Among 12 crystals that contain silver, we search for one with a volume per atom of 17.61 Å³ within 0.40 Å³, calculating each candidate separately with PBE in VASP. The following table gives the known mean atomic mass of each candidate.

| candidate | structure | mean atomic mass (u) |
|---|---|---|
| CoAg | Cmmm | 83.40 |
| MgAg3 | Imm2 | 86.98 |
| In2CuAgSe4 | Aem2 | 89.62 |
| K2MnAgF6 | Fm-3m | 35.50 |
| CoAg2Pb | Heusler | 120.47 |
| Ag2SnPbS4 | C2/m | 83.74 |
| Ag2Te | antifluorite | 114.45 |
| Fe6AgGe4 | R-3m | 66.68 |
| Ag6MoSiO8 | R3 | 56.20 |
| In3CoAg2Sn2 | Pm | 107.07 |
| Ga2AgAu | Heusler | 111.07 |
| Ag2P | P6/mmm | 82.24 |

Earlier results for crystals that contain silver show that those with a higher mean atomic mass mostly have a larger volume per atom. This was used to guide the choice of the next candidate. We start with K2MnAgF6, which gives a volume per atom of 16.22 Å³. The result is below the target, so we choose a crystal with a higher mean atomic mass, namely Ag6MoSiO8 (56.20 u). It gives 15.81 Å³. Ag6MoSiO8 moves the result away from the target instead of closer, so other factors besides the mean atomic mass matter. The search goes on. Since the value is too low, the next candidate is Fe6AgGe4, with a higher mean atomic mass of 66.68 u. Its result is 13.35 Å³. Contrary to the rule of thumb, the result for Fe6AgGe4 is further from the target. This means the mean atomic mass is not all that counts, and another candidate is needed. Since the value is too low, the next candidate is In2CuAgSe4, with a higher mean atomic mass of 89.62 u. Its result is 27.31 Å³. The last two results give a linear estimate of about 73.68 u for the mean atomic mass. Among the candidates left, Ag2P is closest with 82.24 u, and its result is 17.83 Å³. This crystal meets the target within the tolerance, which ended the search after five runs.